## A screen of elemental crystals for a chosen maximum instantaneous d-shell moment

This search looks among 10 elemental crystals for one whose maximum instantaneous d-shell moment equals 1.93 μB, within 0.05 μB. Candidates are calculated one after the other with PBEsol+DMFT in w2dynamics. The crystal structures used here were relaxed beforehand with PBEsol. The DMFT results are for the paramagnetic state at 600 K. Before the search begins, the maximum lasting d-shell moment of each candidate is taken from earlier calculations and listed in the table that follows.

| candidate | max. lasting moment of a d shell (μB) |
|---|---|
| Co (fcc) | 0.61 |
| Pd (hcp) | 0.14 |
| Fe (hcp) | 0.31 |
| Mo (fcc) | 0.10 |
| Ni (R-3m) | 0.33 |
| Mn (bcc) | 1.01 |
| Ni (fcc) | 0.31 |
| Fe (bcc) | 1.63 |
| Fe (fcc) | 0.59 |
| Ni (hcp) | 0.33 |

For elemental crystals, earlier results indicate that the maximum instantaneous d-shell moment is mostly larger where the maximum lasting d-shell moment is larger. The search uses this to decide which candidate to try.

The first candidate is Mn, with a calculated maximum instantaneous d-shell moment of 2.20 μB. The last result exceeds the target, so Fe (fcc) is calculated next, with a smaller maximum lasting d-shell moment of 0.59 μB. It gives 1.91 μB. With this result inside the tolerance, the crystal is identified, and the workflow stops after two runs.